Using PBEsol in GPAW, we look for the biaxial strain in the (11-20) plane that brings the mean nearest-neighbour distance of K2PtC2 (P-3m1) to 2.113 Å, within 0.002 Å. Here the calculation accepts only a few settings, namely 0, +1.5, +3 and +4.5 %.

We start with +1.5 % and obtain 2.103 Å. So far the result is too low. We know that stretching a crystal usually moves its atoms apart. This points us to +4.5 %, and the run there gives 2.123 Å. A straight line through the last two runs reaches the target at about +3.0 %. The nearest available setting is +3 %, which gives 2.113 Å. That value lies close enough to the target, 2.113 Å, and we stop after three runs.